Finding the share of Sn replaced by Ga that gives GeSn4C3 (P-43m) the wanted lattice parameter a

The question is simple to state: what share of Sn replaced by Ga gives GeSn4C3 (P-43m) a lattice parameter a of 5.3365 Å, to within 0.0060 Å? Calculations with PBEsol in CP2K 2026.2 provide the answer. For this question, I am limited to 0, 6.25, 12.5 and 25 %.

At 25 % the calculation gives 5.2683 Å.

The first run sat at one end of the available settings and fell short. That leaves me settings on one side only. The next is 6.25 %, and it gives 5.3624 Å.

A straight line through the last two runs reaches the target at about 11.4 %. The nearest setting available is 12.5 %, which gives 5.3323 Å.

This result lies within the tolerance of the target value, so no further run is needed.